The target is a mean nearest-neighbour distance of 2.4097 Å for ZnCd3S4 (P-43m), with a tolerance of 0.0005 Å. The setting varied is the biaxial strain in the (001) plane. Each run uses PBEsol in the unnamed code. The set of possible settings was limited to -1, -0.5, 0, +0.5 and +1 %.

The starting point is 0 %. It gives 2.4062 Å. The value obtained so far is too low. Since stretching a crystal usually moves its atoms apart, the search moves to +0.5 %. This run gives 2.4087 Å. The last step went the right way but not far enough. The next run is at +1 %, further on. It gives 2.4112 Å. No setting meets the target of 2.4097 Å. The neighbouring settings +0.5 % and +1 % give results on either side of it, but neither lies within the tolerance. The closer of the two is +0.5 %, with 2.4087 Å. A straight line between the two results reaches the target at about +0.70 %.